Runs with rigid-ion Morse in LAMMPS are used to find the strain along [001] under uniaxial stress that brings the volume per atom of ZrO2 (I4_1/amd) to 14.179 Å³, within 0.010 Å³. Calculations are available only at -2.25, -1.5, -0.75 and 0 %.

At 0 %, the first run gives 14.249 Å³. So far the result is too high, and stretching a crystal usually gives it more volume. The search therefore continues with −0.75 %, giving 14.182 Å³. That is close enough to 14.179 Å³. The search needed two runs in all.